We search 10 crystals of space group I4/mcm for a mean nearest-neighbour distance of 2.552 Å, within 0.030 Å, calculating one candidate at a time with PET-OMAD-S in UPET. Here is the mean atomic mass for all the candidates, known before we begin:

| candidate | mean atomic mass (u) |
|---|---|
| LiHF2 | 11.5 |
| SrZrO3 | 45.4 |
| CuAg2 | 93.1 |
| GaPt3 | 163.7 |
| SrTiO3 | 36.7 |
| SrHfO3 | 62.8 |
| Mg5Ge3H | 37.8 |
| Ta2Be | 123.6 |
| InSe | 96.9 |
| K4PbTe3 | 93.3 |

If we look at earlier results for crystals of space group I4/mcm, a higher mean atomic mass mostly comes with a larger mean nearest-neighbour distance. We choose the next candidate with that in mind.

We try InSe first and find 2.805 Å. Since we're above the target, we try SrHfO3, with its lower mean atomic mass of 62.8 u. It gives 2.170 Å. We take a linear estimate through the last two results: a mean atomic mass of about 83.3 u. The best match left is CuAg2, at 93.1 u, which gives 2.546 Å. That matches what we want, so this crystal is our answer.